For Mo (bcc) we are looking for the share of Mo replaced by W that gives a shear modulus of 129.5 GPa, with a tolerance of 2.0 GPa. The calculations use PBEsol in VASP 6.6.1. The settings we can run are 0, 25, 50, 75 and 100 %, and those are the only ones available to us.

At 100 %, our first calculation comes out at 156.5 GPa.

Starting at the edge of the available settings gave a value above what we want. Nothing lies past that edge, so the search can only continue inward, with 50 %. That run gives 142.9 GPa.

A straight line through the two most recent points crosses the target at about 1 %. Running at the nearest setting, 0 %, gives 126.5 GPa.

Since the results at 0 % and 50 % fall on opposite sides of the target, we go to 25 %, between the two. That gives 134.8 GPa.

No setting hits the target here. The neighbours 0 % and 25 % bracket 129.5 GPa, yet both miss by more than the tolerance. The nearest result comes from 0 %, at 126.5 GPa, and a straight line between the two puts the crossing near 9 %.